The question was which of 15 crystals of space group Cmmm has a formation energy of -2.1045 eV/atom, within 0.0700 eV/atom. I calculated the formation energy one candidate at a time with PBEsol in VASP. From calculations done before, the mean nearest-neighbour distance of each candidate is as follows:

```
candidate    mean nearest-neighbour distance (Å)
Ti3CrC2N2                                   2.09
NbCr                                        2.59
ZrHfN                                       2.23
AlGaCu10Hg4                                 2.56
ZrNbNi4Si4                                  2.35
HfNb7N8                                     2.17
CoNiRu2Si4                                  2.46
ZrHfS4                                      2.50
LaCo3Ni2                                    2.47
VPO4                                        1.74
CaCuPt4                                     2.66
Ti2NbN3                                     2.11
NbPF                                        2.27
SbPO4                                       1.80
Ti3MoN4                                     2.09
```

The guide here was a trend from earlier results for crystals of space group Cmmm, in which a larger mean nearest-neighbour distance mostly comes with a higher formation energy.

First up was LaCo3Ni2, with a result of -0.0805 eV/atom. Since the result was too high, I moved to a crystal with a smaller mean nearest-neighbour distance, SbPO4 (1.80 Å), and got -1.4374 eV/atom. The value was above the target. Going to a smaller mean nearest-neighbour distance meant VPO4, at 1.74 Å, which gave -2.1429 eV/atom. That matches the target of -2.1045 eV/atom, so the search among the crystals ended here after three runs.